The goal is a mean nearest-neighbour distance of 2.0111 Å for MgZn4O5 (R3m), within 0.0010 Å. We vary the biaxial strain in the (0001) plane and calculate each setting with PBE in VASP. We can run the calculations only at -1.5, 0, +1.5 and +3 %.

At 0 %, the first calculation yields 1.9988 Å. With the value too low, we turn to +3 %, because stretching a crystal usually moves its atoms apart. This run gives 2.0109 Å. With this result inside the tolerance, the search is complete.